This search covers 14 crystals that contain tin. The target is a maximum zone-centre phonon frequency without LO shift of 1186.08 cm⁻¹, within 30.00 cm⁻¹. We run PBE in the unnamed code for one candidate at a time.

We already know the volume per atom of every candidate from earlier calculations:

\begin{tabular}{lrr}
\hline
candidate & structure & volume per atom (Å³) \\
\hline
ZrGe3Sn2O9 & P-3m1 & 14.2 \\
CuAuSn2 & P-3m1 & 21.5 \\
SnPb3Te3Se & P4/mmm & 33.5 \\
Si3SnO8 & Immm & 9.2 \\
SrHf2SnO6 & Pmm2 & 14.5 \\
HfSnS4 & Imma & 24.2 \\
Si2GeSn & Pm & 24.9 \\
HgSnCO & R3m & 17.2 \\
GeSnC14 & P-4m2 & 7.7 \\
Ge2Sn3O10 & Cmmm & 11.4 \\
NiSnPF & P4/mmm & 17.4 \\
HfSn3O8 & C2/m & 12.7 \\
SiSnC2 & P6\_3mc & 13.4 \\
SnC & wurtzite & 16.4 \\
\hline
\end{tabular}

Which candidate comes next? For crystals that contain tin, earlier results help. A larger volume per atom there mostly means a lower maximum zone-centre phonon frequency without LO shift.

The first candidate is HgSnCO. The calculation gives 566.46 cm⁻¹. The value is below the target. So the next crystal should have a smaller volume per atom. Si3SnO8 has 9.2 Å³, and it gives 886.39 cm⁻¹. Too low. We move to a smaller volume per atom and choose GeSnC14, whose volume per atom is 7.7 Å³. The result is 1186.25 cm⁻¹. So this crystal is the one we wanted. We stop.